Finding the pressure that gives HfSi2GeO8 (Imm2) the wanted band gap

The aim here is to find the pressure at which the band gap of HfSi2GeO8 (Imm2) reaches 3.292 eV, within 0.030 eV. The calculations use PBEsol in VASP 6.6.1. The settings available for the runs were 0, 5, 10 and 20 GPa, and no others.

Our first run is at 0 GPa, and it comes out at 2.767 eV.

Our first run used the outermost setting there is, and the value it gave is too low. That leaves just one side to explore, so we move on to 5 GPa, which yields 2.931 eV.

From the last two runs, a linear estimate gives about 16.0 GPa. We take the nearest available setting, 20 GPa, and obtain 3.284 eV.

That is close enough to the target of 3.292 eV, and the search stops after three runs.